Calculations with PBE+U in VASP 6.6.1 are used to find which of 8 crystals of three elements has a band gap on the k-point mesh of 0.86 eV to within 0.06 eV, treating one candidate at a time. Zero stands for any gap under 0.1 eV.

The following table gives, for each candidate, the formation energy taken from earlier calculations.

| candidate | formation energy (eV/atom) |
|---|---|
| NdEuCo17 (R3m) | −0.001 |
| Mg3Ni2O6 (R-3c) | −1.942 |
| Cs3CrF7 (P4/mbm) | −2.974 |
| MnReO4 (P2/c) | −2.051 |
| TiVO3 (R3c) | −2.983 |
| Mg4Fe2O7 (Cmce) | −2.333 |
| Cr2Cd4O7 (P6_3/mmc) | −1.578 |
| VTl5O4 (Pmn2_1) | −1.238 |

For crystals of three elements, the band gap on the k-point mesh is mostly smaller where the formation energy is higher, according to earlier results. This relation informs the selection.

The first candidate is MnReO4, with a calculated band gap on the k-point mesh of 0.00 eV. As the value is too low, a candidate with a lower formation energy is selected, namely TiVO3, with −2.983 eV/atom. Its result is 0.82 eV. This lies within the tolerance, and the crystal is accordingly the one being looked for.